We sought, among 10 crystals of two elements, a crystal with a minimum direct gap of 1.858 eV, within 0.200 eV. The minimum direct gap was calculated for one candidate at a time with WC in SIESTA. The crystal structures had previously been relaxed with r2SCAN. Known values of mean atomic mass for the candidates are collected in the table below.

| candidate | mean atomic mass (u) |
|---|---|
| GeC (P3m1) | 42 |
| TiO2 (P6_222) | 27 |
| SnO2 (P6_222) | 50 |
| Mg3As2 (Pn-3m) | 45 |
| Sr2Sn (Pnma) | 98 |
| SiO2 (P4_12_12) | 20 |
| Ga2O3 (R-3c) | 37 |
| Sr2Ge (Pnma) | 83 |
| SiO2 (C2/c) | 20 |
| GeO2 (P6_222) | 35 |

The choice of the next candidate draws on earlier results for crystals of two elements, in which a higher mean atomic mass was mostly accompanied by a smaller minimum direct gap.

Starting with Sr2Ge, the calculated minimum direct gap is 0.386 eV. The result is under the target, so we moved to SnO2, a crystal with a lower mean atomic mass (50 u). Its value is 1.833 eV. This crystal meets the requirement, and no further candidates were examined.